## Determination of the share of Ni replaced by Cu that yields a prescribed formation energy in LaNi5 (P6/mmm)

For LaNi5 (P6/mmm), the share of Ni replaced by Cu giving a formation energy of −0.275 eV/atom within 0.007 eV/atom is searched for, using PBEsol as implemented in VASP. The settings considered here are restricted to 0, 40, 60, 80 and 100 %.

The search is begun at 100 %, where −0.131 eV/atom is found. Since the result at the outermost setting already exceeded the target, only settings on one side were left. The calculation was then repeated with 80 %, which gave −0.180 eV/atom. A straight line through the last two runs reaches the target at about 41 %. The nearest available setting, 40 %, gives −0.249 eV/atom. Since the target was approached but not reached, the setting is moved further, to 0 %, resulting in −0.271 eV/atom. The result is therefore sufficiently close to the target of −0.275 eV/atom, and no further runs were needed.